The aim is a mean nearest-neighbour distance of 2.7517 Å (tolerance 0.0020 Å) for InCuAu (Cmcm), to be reached by varying the thickness of a film with (001) faces. Calculations use PBE in VASP 6.6.1. The accessible settings are restricted to 4.5, 6.8, 9.1 and 11.3 Å.

Starting from 6.8 Å, the calculation gives 2.7405 Å. Too low, but a single point leaves the direction open, so a second run follows at 11.3 Å. It yields 2.7604 Å. Since the results at 6.8 Å and 11.3 Å bracket the target, we run at 9.1 Å, between them, and obtain 2.7522 Å. The search is complete after three runs, since this value matches the target within the tolerance.